Calculations with SIESTA 5.4.2 at the RPBE level are used to find the biaxial strain in its plane at which HfTeSe (single layer) has a film height of 3.304 Å ± 0.008 Å. The data set contains runs at 0, +1.2, +2.4 and +4.8 % and at no other settings.

The search starts at 0 %, which gives 3.343 Å. After the first run, at a boundary setting, the value exceeded the target. The search continues on the one remaining side with +2.4 %, which yields 3.258 Å. A straight line through the last two runs reaches the target at about +1.1 %. The nearest available setting is +1.2 %, which gives 3.299 Å. This is within the tolerance, and the search ends.